**On the dependence of the volume per atom of HfWO5 (Pmn2_1) on pressure**

Calculations with PBE, run in VASP 6.6.1, are used to locate the pressure at which the volume per atom of HfWO5 (Pmn2_1) comes to 14.1 Å³, with a tolerance of 0.1 Å³. Calculations are available at 0, 2.5, 5 and 10 GPa and at no other settings.

We begin at 0 GPa, where the calculation yields 14.5 Å³.

With the current result too high, the next step follows from the fact that pressure lowers the volume per atom. That step is 5 GPa, and its value is 14.1 Å³.

With this result inside the tolerance, the search stops here, having taken two runs.